Selection by elastic constant C33 within a set of crystals that contain silver

Among 17 crystals that contain silver, the crystal with an elastic constant C33 of 65.9 GPa, within 8.0 GPa, was searched for by calculating candidates individually with PET-OMAD-S in UPET. The formation energy of each candidate, as obtained in earlier calculations, appears in the table below.

| candidate | structure | formation energy (eV/atom) |
|---|---|---|
| SrZn2Ag2 | I4/mmm | -0.203 |
| SrAg4SbAs | R3m | -0.310 |
| YTaGa3Ag3 | P-4m2 | -0.143 |
| ZnAgPt6 | P4/mmm | -0.150 |
| NaAg4Sb2 | R-3m | -0.081 |
| InAg3Au3Sn | P-6m2 | -0.081 |
| Li2AgAuSn2 | P-6m2 | -0.358 |
| Cu2AgIr | P3m1 | 0.173 |
| Ag4BN2Cl | P4/mmm | 0.192 |
| Al2CuAgS4 | I-42m | -0.771 |
| Cu2AgPt | P4/mmm | -0.048 |
| Lu4Ag2AuPt | R-3m | -0.729 |
| AgPtRh3 | R3m | 0.096 |
| Ag4HgRh2Si | R3m | -0.003 |
| LiAgCl2 | P4/mmm | -1.120 |
| ZnCuAgGeS4 | I-4 | -0.425 |
| Cu2AgSn | P-6m2 | 0.179 |

Among crystals that contain silver, earlier results show that a higher formation energy generally goes with a higher elastic constant C33. This trend guided the choice of candidates.

For the first candidate, Li2AgAuSn2, the calculation gave 105.1 GPa. With the result above the target, the search moved to ZnCuAgGeS4, whose formation energy is lower at -0.425 eV/atom, and obtained 101.2 GPa. The result lies above the target. The next candidate, Lu4Ag2AuPt, has a lower formation energy (-0.729 eV/atom) and gave 152.9 GPa. Against expectation, Lu4Ag2AuPt took the value further from the target. The formation energy therefore does not determine the outcome on its own, and the search proceeded. Since the value was too high, LiAgCl2 was calculated next, its formation energy of -1.120 eV/atom being lower. The result was 70.0 GPa. As the value lies within the tolerance, this is the crystal sought, found after four runs.